### Biaxial strain in the (001) plane as a means of setting the strain normal to the plane of LaCuSeO (P4/nmm)

We seek the biaxial strain in the (001) plane at which the strain normal to the plane of LaCuSeO (P4/nmm) equals −2.4 % to within 0.2 %. The calculations use PBE as implemented in VASP. Runs are limited to -2, -1, +1 and +2 %, and no intermediate settings are available.

At −2 %, the starting point, the result is 2.3 %. So far the value is too high. It is known that a crystal that is stretched in a plane usually gets thinner across it. The search therefore moves to −1 %, which gives 1.1 %.

From the last two runs, a linear estimate puts the target at roughly +1.9 %. The run at +2 %, the nearest available setting, gives −2.3 %. The result is within the tolerance of the target value, so no further runs are needed.